At which shear strain between [001] and [110] does the minimum direct gap of Sr2HfTiO6 (I4/m) come to 3.165 eV, within 0.002 eV? This was determined from r2SCAN calculations in VASP 6.6.1. Only the settings 0, +1.5, +3 and +4.5 % are accessible in the present set of runs.

A first calculation at +1.5 % results in 3.162 eV. To establish a direction after this too-low value, we calculated at +3 %, obtaining 3.137 eV. That step moved away from the target. Reversing direction to 0 % yields 3.166 eV. Since this result is within the tolerance, no further runs were needed. In total, the search took three runs.